## Target uniaxial stress for Al6Sb2As3P (Pmm2): search over strain along [010] under uniaxial stress

The aim is to find the strain along [010] under uniaxial stress at which the uniaxial stress of Al6Sb2As3P (Pmm2) reaches 1.02 GPa, within 0.20 GPa. This is determined by calculations with LDA in VASP. Runs can be performed at -2.4, -1.2, +1.2 and +2.4 %, and at no other setting.

The search starts at −2.4 %, with a result of −2.52 GPa.

It is known that more stretching needs more tensile stress. As the value was too low, the search moved to −1.2 %, and the result was −1.22 GPa.

From a straight line through the two latest runs, the target lies at about +0.9 %. The nearest setting available is +1.2 %. It gives 1.16 GPa.

The deviation from the target is within the tolerance. The search therefore ends.

The following table summarizes every run described in the text, in the sequence in which it was performed.

```
strain (%)  uniaxial stress (GPa)
−2.4                        −2.52
−1.2                        −1.22
1.2                          1.16
```